### Matching a wanted elastic constant C12 among crystals of space group P3m1 that contain tin

Which of 13 crystals of space group P3m1 that contain tin has an elastic constant C12 of 46 GPa, within 2 GPa? We calculate the elastic constant C12 of one candidate at a time with PET-MAD-S 1.6 in UPET 0.3.1. Each candidate's volume per atom comes from earlier calculations and appears in the table below.

| candidate | volume per atom (Å³) |
|---|---|
| CsRbSnF6 | 18.0 |
| Si2GeSnC2 | 15.4 |
| SiSn2C5 | 12.3 |
| InAg9SnBi | 19.4 |
| SiSn2Pb5 | 37.1 |
| K2Sn2SbP | 33.0 |
| Si3Sn | 23.6 |
| CdSnPbTe3 | 31.8 |
| Si6Ge9Sn | 22.4 |
| Sn5PbC6 | 16.5 |
| Si2Sn3C3 | 16.7 |
| Si4Ge2SnC3 | 15.3 |
| SiSnPb | 31.6 |

The search draws on a trend in earlier results for crystals of space group P3m1 that contain tin. Those with a larger volume per atom mostly show a lower elastic constant C12. The search starts with SiSn2C5. Its elastic constant C12 is 155 GPa. To bring the value down, we try SiSn2Pb5, with a volume per atom of 37.1 Å³, which is larger. It returns 29 GPa. A linear estimate from the last two results points to a volume per atom near 33.8 Å³. The closest candidate left is K2Sn2SbP, at 33.0 Å³, which yields 17 GPa. Against expectation, K2Sn2SbP takes the result further from the target. The volume per atom clearly does not settle everything, and the search goes on. To raise the value, we try Si6Ge9Sn, with a volume per atom of 22.4 Å³, which is smaller. It returns 46 GPa. The result meets the target of 46 GPa, so this crystal is the answer.